Among crystals of space group C2/m, a crystal with the wanted formation energy

Which of 15 crystals of space group C2/m has a formation energy of -0.8345 eV/atom, within 0.0600 eV/atom? To answer this, we run PBE calculations in Quantum ESPRESSO, one candidate at a time. Earlier calculations supply the volume per atom for all candidates, and I list them here.

| candidate | volume per atom (Å³) |
|---|---|
| In3Au5Se4 | 27.006 |
| MgPb | 26.698 |
| NiRuSi4 | 14.044 |
| Y2Al2SiGe | 20.082 |
| TaAl6W | 15.557 |
| Mg5ZnO6 | 9.711 |
| FeNiO2 | 9.547 |
| Zr6CN5 | 12.326 |
| ZrTiNb2N4 | 10.871 |
| In4PClO4 | 18.454 |
| ScInN2 | 12.250 |
| LaPb2PS6 | 24.138 |
| Nb2CN | 11.102 |
| Pb5SeS4 | 27.625 |
| Na5Li2AgO4 | 14.869 |

Among crystals of space group C2/m, a larger volume per atom mostly goes with a higher formation energy, according to earlier results. This guides which candidate I pick next.

We start with ScInN2, whose formation energy comes out at -0.7621 eV/atom.

With the result above the target, we turn to a smaller volume per atom. The candidate Nb2CN has a volume per atom of 11.102 Å³ and gives -0.8357 eV/atom.

The result falls within the tolerance, so this is the crystal the search is after.